**On the volume per atom of crystals that contain aluminium and the choice of a crystal with a set value**

Which of 12 crystals that contain aluminium comes to a volume per atom of 11.29 Å³, within 0.40 Å³, was determined through successive PET-OMAD-S calculations in UPET 0.3.1, one candidate per run. The candidates are listed below together with their known mean atomic masses.

```
candidate           mean atomic mass (u)
AlIn3AsP3 (P1)                        67
AlCu3 (Pm-3n)                         54
Al2B3As5 (R3m)                        46
Al5Ag3 (P4/mmm)                       57
TiAl2Co2 (I4mm)                       44
Al3B3AsN5 (Amm2)                      22
Al2AsP (Pm)                           40
Al6Re (Cmcm)                          50
YSc2AlGaIn3N8 (Cm)                    46
LiAl2Cd2 (P4/nmm)                     57
Al7Pt4Ir (P2/m)                       97
YAl3Ga2N6 (P3m1)                      33
```

In earlier results for crystals that contain aluminium, the mean atomic mass and the volume per atom mostly rise together, and this relation guided which candidate came next.

Starting with AlCu3, the calculation gives a volume per atom of 12.13 Å³. Since the value exceeds the target, the next candidate is Al2B3As5, whose mean atomic mass is lower at 46 u. Its result is 17.13 Å³. With Al2B3As5, the result moved away from the target despite the rule of thumb, a sign that the mean atomic mass does not account for everything. As the value is above the target, Al3B3AsN5 is chosen next for its lower mean atomic mass of 22 u, and it gives 11.39 Å³. Its result meets the target of 11.29 Å³ within the tolerance, which identifies it as the crystal sought.